Which of the point defects in crystals that contain tungsten has the desired maximum gap near the Fermi level?

The question is which of 10 point defects in crystals that contain tungsten has a maximum gap near the Fermi level of 0.593 eV, within 0.020 eV. The maximum gap near the Fermi level was calculated for one candidate at a time, with PBE+D3(BJ) in GPAW. From earlier calculations, the change in volume per atom is already available for all candidates:

| candidate | crystal structure | defect | change in volume (%) |
|---|---|---|---|
| W4SeS7 | Cm | 14.3% P | −1.130 |
| WMoS4 | P-6m2 | 25% P | −2.088 |
| WS2 | R3m | 12.5% Sb | 2.452 |
| WMoSe3S | P3m1 | 16.7% Nb | 0.205 |
| W4Te3Se5 | P3m1 | I-doped, cell of 36 atoms | −0.160 |
| W2SeS3 | P3m1 | 8.33% P | −0.622 |
| W4Se5S3 | P3m1 | Mo-doped, cell of 36 atoms | −0.050 |
| WMo3S8 | Cm | 12.5% Cl | 0.682 |
| W3SeS5 | Cm | Ta-doped, cell of 27 atoms | −0.032 |
| WSeS | P-6m2 | Te-doped, cell of 24 atoms | 2.875 |

The choice of the next candidate is guided by earlier results for point defects in crystals that contain tungsten, in which a larger change in volume per atom mostly coincided with a larger maximum gap near the Fermi level.

Starting with Mo-doped W4Se5S3, the result is 0.705 eV.

The value is too high. Moving to a smaller change in volume per atom, the next candidate was W4SeS7 with 14.3% P, with −1.130 %, and it gave 0.366 eV.

A linear estimate from the last two points places the target near a change in volume per atom of −0.407 %. The closest remaining candidate is W2SeS3 with 8.33% P, at −0.622 %, which yielded 0.443 eV.

That is too low, so the next candidate should have a larger change in volume per atom: I-doped W4Te3Se5, at −0.160 %. It gave 0.492 eV.

I have to report that the search did not turn up the crystal. From the data collected so far, and following the selection rule, its change in volume per atom ought to lie between −0.160 % and −0.050 %. No candidate that has not yet been tried sits in that window. For reference, the closest result was 0.492 eV for I-doped W4Te3Se5.